This section describes how I searched for the pressure at which the band gap of CaTi2PbSO5 (Amm2) equals 1.80 eV within 0.01 eV, with calculations at the PBE level in Quantum ESPRESSO 7.5. Only 0, 2.5, 5 and 10 GPa can be used as settings.

I started at 5 GPa, which gives 1.69 eV. The first result lies below the target. To find out which way to go, I made a second run at 0 GPa and obtained 1.80 eV. That is close enough to the target of 1.80 eV, and no further runs were needed.